Using r2SCAN in VASP, candidates among 13 films that contain tellurium are calculated one by one until one has an electron affinity within 0.050 eV of 3.084 eV. The crystal structures were relaxed beforehand with another method, PBEsol.

Earlier calculations give the following values of band gap for the candidates.

| candidate | crystal structure | film | band gap (eV) |
|---|---|---|---|
| Sn2Sb2Te4Se(010) | Cm | 6.1 Å | 0.6 |
| ZnCd3Te4(010) | Cm | 9.0 Å | 2.3 |
| SnPbTeS(11-20) | R3m | 8.6 Å | 1.1 |
| Bi4Te3S3(010) | Cm | 4.2 Å | 1.6 |
| MgZn2Cd2Te5(010) | Imm2 | 6.7 Å | 1.8 |
| BiSbTe4(010) | C2/m | 4.6 Å | 0.5 |
| MgCdTeS(11-20) | R3m | 4.3 Å | 3.0 |
| AgInTe2(11-20) | R-3m | 4.2 Å | 2.0 |
| MgTe(10-10) | wurtzite | 7.9 Å | 3.1 |
| Ag6TeO6(11-20) | R-3 | 10.3 Å | 0.5 |
| GeTe(11-20) | R3m | 6.2 Å | 0.6 |
| Cd5Te4Se(010) | R3m | 6.8 Å | 1.9 |
| SiTe2(110) | I-42d | 20.0 Å | 1.1 |

Among films that contain tellurium, a larger band gap has mostly gone with a smaller electron affinity in earlier results, so the search uses this as a guide.

The first candidate is AgInTe2(11-20), with an electron affinity of 3.517 eV.

Above the target: a larger band gap is needed, and MgTe(10-10), at 3.1 eV, gives 3.061 eV.

Match found. The search is complete after two runs.